## A search among point defects in crystals that contain arsenic for a wanted value of maximum gap near the Fermi level

The question is which of 11 point defects in crystals that contain arsenic has a maximum gap near the Fermi level of 0.36 eV, within 0.04 eV. The maximum gap near the Fermi level was calculated for one candidate at a time, with r2SCAN in VASP 6.6.1. Earlier calculations provide the distance to the site's neighbours for every candidate, as shown in the following table.

```
candidate   crystal structure                      defect  mean distance to neighbours (Å)
GaInAs2                 P-4m2  Cd-doped, cell of 32 atoms                           2.6280
Mg3SbAs                  Pmm2                      25% Ge                           2.7010
Al5InAs6                   Cm  Si-doped, cell of 24 atoms                           2.4312
Al5Sb2As2P                 Cm   S-doped, cell of 30 atoms                           2.4689
BeSnAs2                 I-42d  Al-doped, cell of 32 atoms                           2.4716
Al5GaAs6                 Pmm2   P-doped, cell of 24 atoms                           2.3907
AlGaAsP                  Pmm2                      25% Zn                           2.3923
Al2InAsP2                P3m1                    11.1% Cd                           2.5519
SrCd2As2                P-3m1  Cu-doped, cell of 30 atoms                           2.6986
AlGaIn2As4              P-42m  Si-doped, cell of 32 atoms                           2.4088
Ca2AsI                   P3m1                      25% Sn                           3.0922
```

Earlier results for point defects in crystals that contain arsenic show that those with a larger distance to the site's neighbours mostly have a smaller maximum gap near the Fermi level, and this is used to guide the choice of candidates. Starting with Cu-doped SrCd2As2, the result is 0.60 eV. That is too high, so the next candidate should have a larger distance to the site's neighbours: Mg3SbAs with 25% Ge, at 2.7010 Å. It gave 0.36 eV. This crystal is accordingly the one that was being looked for, and no further candidates need to be examined.